At which share of Nb replaced by Hf does the volume per atom of Nb2C (CdI2 type) reach 14.4 Å³, within 0.1 Å³? Calculations with PBEsol in GPAW 26.7.0 answer this. Runs are possible only at 0, 33.3, 50, 83.3 and 100 %.

A run at 100 % comes first. It gives 16.2 Å³. The first run sat at the edge of the available settings. Its value came out too high. All remaining candidates lie on one side, and 50 % is next. It yields 14.8 Å³. The last two runs, joined by a straight line, hit the target near 36 %. The closest available setting is 33.3 %, which gives 14.4 Å³. This is within the tolerance of the target, 14.4 Å³. The search ends here, after three runs.

All runs described above are listed here in order.

<table>
<tr><th>share replaced (%)</th><th>volume per atom (Å³)</th></tr>
<tr><td>100</td><td>16.2</td></tr>
<tr><td>50</td><td>14.8</td></tr>
<tr><td>33.3</td><td>14.4</td></tr>
</table>